The aim is to find the biaxial strain in the (0001) plane at which the strain normal to the plane of GaAuTe2 (P3m1) reaches −0.699 %, within 0.200 %. Calculations with LDA in VASP are used to answer this. Only the settings -2, -1, +1 and +2 % were available for the runs.

We start at −2 %, where the calculation yields 1.812 %. At this point the result is too high. It is known that a crystal that is stretched in a plane usually gets thinner across it. This points the search toward +1 %, where the value is −0.794 %.

At +1 %, the calculation gives −0.794 %, which meets the target of −0.699 %. In total, two runs were needed. Interpolation between the calculated runs gives about +0.89 % as the setting for exactly −0.699 %.